This section reports on a search for the pressure at which CsAgO (I4/mmm) attains a band gap of 2.830 eV, with a tolerance of 0.020 eV. All runs use HSE06@PBE in GPAW 26.7.0. All calculations start from structures that had previously been relaxed with PBEsol. It should be noted that results can be obtained only at 0, 2, 4 and 6 GPa.

The initial run was made at 0 GPa and produced 2.951 eV. The first run used the setting at one end of the range, and its value came out too high. That leaves only the settings on one side, so 2 GPa is tried next. It gives 2.833 eV. This value agrees with the target of 2.830 eV within the tolerance, and the search ends here.